Finding the biaxial strain in the (0001) plane that gives Al2O3 (R-3c) a chosen strain normal to the plane

The question is which biaxial strain in the (0001) plane gives Al2O3 (R-3c) a strain normal to the plane of -1.27 %, with a tolerance of 0.20 %. Runs with SevenNet-0 in SevenNet settle it. We can run the calculation only at -3, -1.5, +1.5 and +3 %.

The search opens with a run at +3 %. It yields -1.61 %. So far the value is too low. Given that a crystal that is stretched in a plane usually gets thinner across it, the search turns to -1.5 %, where the calculation yields 0.86 %. With the target enclosed by the runs at -1.5 % and +3 %, we choose +1.5 % in between. It yields -0.82 %. Between the neighbouring settings +1.5 % and +3 % the result passes the target of -1.27 %, but neither of them lands within the tolerance. The nearest result belongs to +3 % and equals -1.61 %. A straight line through both results meets the target at roughly +2.4 %.